**Search over biaxial strain in the (11-20) plane for the mean nearest-neighbour distance of ZnS (wurtzite)**

This search looks for the biaxial strain in the (11-20) plane at which the mean nearest-neighbour distance of ZnS (wurtzite) comes to 2.3302 Å, to within 0.0020 Å. Stillinger-Weber calculations, run in LAMMPS. We can compute at -3, -2, -1 and 0 %, and at no setting in between.

Run 1: 0 %, result 2.3408 Å. As stretching a crystal usually moves its atoms apart, a value that is too high calls for a step toward -1 %. That run gives 2.3297 Å. That meets the target of 2.3302 Å within tolerance. Search closed after two runs.